## Solution: choosing one of the crystals of space group P31m by its Young's modulus

Here I look among 12 crystals of space group P31m for one with a Young's modulus of 231.23 GPa within 6.00 GPa, calculating each candidate in turn with PET-OMAD-S in UPET. From earlier calculations, the candidates have the following volumes per atom.

```json
[
  {"candidate": "AlIn5P6", "volume per atom (Å³)": 24.5},
  {"candidate": "Al6PN5", "volume per atom (Å³)": 11.7},
  {"candidate": "GaIn5As6", "volume per atom (Å³)": 27.3},
  {"candidate": "ZnHg5Te6", "volume per atom (Å³)": 33.4},
  {"candidate": "Zn6Te5S", "volume per atom (Å³)": 26.4},
  {"candidate": "PdSiGe", "volume per atom (Å³)": 16.0},
  {"candidate": "In6Sb3As2P", "volume per atom (Å³)": 30.8},
  {"candidate": "Hf3Ti2SiC6", "volume per atom (Å³)": 13.1},
  {"candidate": "GaIn5N6", "volume per atom (Å³)": 14.8},
  {"candidate": "Al2GaAg3S6", "volume per atom (Å³)": 18.0},
  {"candidate": "Sr3Zn6Sb5As", "volume per atom (Å³)": 25.6},
  {"candidate": "GaIn5P6", "volume per atom (Å³)": 24.5}
]
```

I choose using a trend from earlier results for crystals of space group P31m: where the volume per atom is larger, the Young's modulus is mostly lower. For In6Sb3As2P, my first candidate, I obtain 53.09 GPa. To bring the value up I need a smaller volume per atom, so I calculate Al6PN5 (11.7 Å³) and find 233.60 GPa. This crystal is the answer, and I need no further candidates.